# Adjustment of strain along [111] under uniaxial stress to set the volume per atom of AlCo4SiO8 (F-43m)

Target: volume per atom of AlCo4SiO8 (F-43m) equal to 9.88 Å³ ± 0.01 Å³, varying the strain along [111] under uniaxial stress. Method: PET-OMat-S, run in UPET. The set of permitted settings is restricted to -2.4, -1.2, 0, +1.2 and +2.4 %.

A first calculation at 0 % returns 9.97 Å³. Present result: too high. Relevant relation: stretching a crystal usually gives it more volume. Next setting: -2.4 %. Result at -2.4 %: 9.88 Å³. The result lies within the tolerance, so the search ends here.